### Determination of the strain along [010] under uniaxial stress that sets the mean nearest-neighbour distance of GeSnO4 (Cmmm)

This section determines the strain along [010] under uniaxial stress for which GeSnO4 (Cmmm) has a mean nearest-neighbour distance of 1.9611 Å, with a tolerance of 0.0005 Å. The calculations were done with CP2K 2026.2 at the PBE+D3 level. Runs are limited to -1.2, 0, +1.2 and +2.4 %.

At 0 %, the calculated value is 1.9544 Å.

The last value is too low. Because stretching a crystal usually moves its atoms apart, the search moves to +2.4 %. The result there is 1.9611 Å. The deviation from the target is within the tolerance, which ends the search.